Progress on finding the share of Sn replaced by Pb that gives SnTe (rock salt) the wanted density

The question for this part of the work was at what share of Sn replaced by Pb the density of SnTe (rock salt) comes to 7.504 g/cm³, within 0.080 g/cm³. We answered it with MACE-MPA-0 calculations in MACE 0.3.16. Only the settings 0, 25, 50, 75 and 100 % were available for runs, and no values between them have been computed.

Our starting point was 25 %, where the calculation gave 6.663 g/cm³. As the value fell short of the target and one point could not show the way, we added a run at 75 %, which returned 7.470 g/cm³. That is close enough to the target of 7.504 g/cm³, and no further runs were needed.